For Zn3BeS4 (P3m1), we look for the biaxial strain in the (11-20) plane at which the mean nearest-neighbour distance equals 2.213 Å to within 0.002 Å. Each run uses PBEsol in VASP. The available runs cover -2, -1, 0, +1 and +2 % and no other settings.

A first run at 0 % yields 2.236 Å. The value so far is too high. Since stretching a crystal usually moves its atoms apart, the next run moves to -1 %. It gives 2.223 Å. Drawing a straight line through the last two points gives about -1.8 %. The nearest setting we can use, -2 %, yields 2.213 Å. This is within the tolerance, so the search stops here.

Every run described above appears in the following table, in order of execution.

```
strain (%)  mean nearest-neighbour distance (Å)
0                                         2.236
-1                                        2.223
-2                                        2.213
```